**The electron affinity of films that contain boron: selecting a candidate with a desired value**

Among 12 films that contain boron, a crystal is sought with an electron affinity of 3.54 eV, within a tolerance of 0.04 eV. The electron affinity of each candidate is calculated in turn with r2SCAN, using VASP 6.6.1.

For each candidate, the band gap has been determined in earlier calculations. These values are collected below.

| candidate | crystal structure | film | band gap (eV) |
|---|---|---|---|
| GaB2N3(100) | Imm2 | 4.1 Å | 1.414 |
| AlInBSb3(010) | Cm | 4.2 Å | 1.392 |
| Al2BAsP2(100) | Imm2 | 3.7 Å | 2.180 |
| RbBSe3(001) | P2_1/c | 8.9 Å | 1.957 |
| BSbO4(100) | I-4 | 7.2 Å | 3.331 |
| Ga2BAs3(11-20) | P3m1 | 7.7 Å | 1.012 |
| InBSb2(11-20) | P3m1 | 6.1 Å | 0.166 |
| Al3InBAs5(11-20) | R3m | 3.9 Å | 1.801 |
| Zn2AgBO4(100) | I-42m | 9.5 Å | 1.073 |
| AlBN2(11-20) | R3m | 4.3 Å | 1.627 |
| ZrBN2Cl(100) | I-4m2 | 5.9 Å | 2.114 |
| AlBSbN(11-20) | P3m1 | 5.1 Å | 0.291 |

In earlier results for films that contain boron, the band gap and the electron affinity mostly move in opposite directions, those with a larger band gap having a smaller electron affinity. This serves as a guide to the choice. The first candidate is Al3InBAs5(11-20), for which the electron affinity comes out as 3.73 eV. To lower the result, the search moves to a larger band gap, selecting ZrBN2Cl(100) (2.114 eV). The value obtained is 4.09 eV. For ZrBN2Cl(100), the value departs from the target rather than approaching it. This shows that the band gap is not all that matters, and further candidates are considered. Being too high, this value points to a crystal with a larger band gap. BSbO4(100), with 3.331 eV, is calculated next and gives 3.52 eV. With this value, the crystal meets the target of 3.54 eV and the search is complete after three runs.